# Band gap of SnO2 (rutile) against biaxial strain in the (001) plane, aiming for a target value

This search looks for the biaxial strain in the (001) plane giving SnO2 (rutile) a band gap of 0.556 eV, with a tolerance of 0.009 eV. Each run is a PBEsol calculation in CP2K. Only -1.5, -1, -0.5 and 0 % are on offer as run settings.

We begin at 0 %, which gives 0.458 eV. As the opening run used the end-most setting and the result was too low, the search can only go one way from here. −1 % gave 0.539 eV.

The last step went the right way but not far enough, so the next run is at −1.5 %, further on. It gives 0.582 eV. Search ends without a match. The target of 0.556 eV falls between the results for −1.5 % and −1 %, adjacent settings, and both miss by more than the tolerance. Best available: −1 %, giving 0.539 eV. Linear interpolation puts the target at roughly −1.20 %.

For the record, every run described above, oldest first:

| strain (%) | band gap (eV) |
|---|---|
| 0 | 0.458 |
| −1 | 0.539 |
| −1.5 | 0.582 |